**Finding a wanted volume per atom among crystals that contain selenium**

The task is to find, among 11 crystals that contain selenium, one with a volume per atom of 28.662 Å³, to within 0.300 Å³. Each candidate needs its own PBEsol calculation in the unnamed plane-wave code.

You start from the known mean atomic masses of the candidates, listed below.

```
candidate,mean atomic mass (u)
HgSbSe2 (R-3m),120.1
Al3CuAs2Se2 (P-4m2),56.5
GaCu2BiSe4 (I-4),90.2
MgInAgSe3 (Cm),80.7
Pb3TeSe2 (C2/c),151.2
ZnHgSeS (R3m),94.3
ZnSe2O5 (Pbcn),37.9
ZnPbSeS (P4/mmm),95.9
MnPb3Te2Se2 (Pm),136.2
Cd6Te3Se2S (P3m1),103.9
Cd3HgSe4 (P3m1),106.7
```

Among crystals that contain selenium, those with a higher mean atomic mass mostly have a larger volume per atom in earlier results, and this guides our choice.

1. You start with ZnSe2O5, which gives 13.348 Å³.
2. Too low, so you choose MnPb3Te2Se2, whose mean atomic mass is higher at 136.2 u. The calculation gives 30.063 Å³.
3. The last two points suggest, on a straight line, a mean atomic mass of roughly 128.0 u. Among the remaining crystals HgSbSe2 is closest, at 120.1 u. Its result is 24.758 Å³.

None of the untried candidates has a mean atomic mass between 120.1 u and 136.2 u, the range that the results and the search rule point to. The search therefore ends without a match after three runs. The closest value comes from MnPb3Te2Se2: 30.063 Å³.